At which biaxial strain in the (0001) plane does the in-plane stress of SiPbAs2 (R3m) come to 0.83 GPa, within 0.04 GPa? This is answered with calculations in VASP, using PBE+D3(BJ). The available settings are limited to -1.5, -0.75, +0.75 and +1.5 %.

The first setting tried is -0.75 %. The calculation gives -0.03 GPa. The current value is too low. From physics, more stretching needs more tensile stress. The search therefore moves to +0.75 %. This run gives 0.52 GPa.

A linear estimate from the last two runs puts the target near +1.60 %. The closest setting that can be used is +1.5 %. The run there gives 0.82 GPa. The search is complete. At +1.5 % the result is 0.82 GPa, close enough to 0.83 GPa.